The aim is to find the pressure at which CoPtSi2 (Pm) has a lattice parameter b of 3.3615 Å (within 0.0040 Å), using PBEsol calculations carried out with VASP. Only the settings 0, 3, 6 and 12 GPa were accessible in the calculations.

A value of 3.3781 Å is obtained in the first run, at 3 GPa.

So far the result is too high, and pressure usually shortens the lattice parameters. The search therefore moves to 6 GPa, where the value is 3.3597 Å. Since this is within the tolerance, no further runs are needed, and the search is complete after two runs.